Search among crystals of two elements for a crystal with a given Fermi velocity

Among 12 crystals of two elements, we look for one with a Fermi velocity of 4.2 ×10⁵ m/s within 0.1 ×10⁵ m/s, calculating candidates one at a time with LDA+SOC in GPAW 26.7.0. The calculations use structures previously relaxed with PBE+D3(BJ).

The table gives the known mean atomic mass of each candidate.

| candidate | mean atomic mass (u) |
|---|---|
| WP2 (I4/mmm) | 82 |
| PtSe2 (CdI2 type) | 118 |
| PdTe2 (CdI2 type) | 121 |
| TaS2 (R-3m) | 82 |
| HfTe2 (CdI2 type) | 145 |
| WAs2 (I4/mmm) | 111 |
| ZrTe2 (CdI2 type) | 115 |
| TiTe2 (CdI2 type) | 101 |
| TiSe2 (CdI2 type) | 69 |
| WGe2 (I4/mmm) | 110 |
| SnTe2 (CdI2 type) | 125 |
| MoS2 (CdI2 type) | 53 |

Since earlier results for crystals of two elements show that a higher mean atomic mass mostly goes with a higher Fermi velocity, the choice follows this trend. MoS2 comes first and gives 3.8 ×10⁵ m/s. The value falls short of the target, so TiSe2, with a higher mean atomic mass of 69 u, comes next and gives 4.1 ×10⁵ m/s. This result is within tolerance of the target, so this is the crystal sought.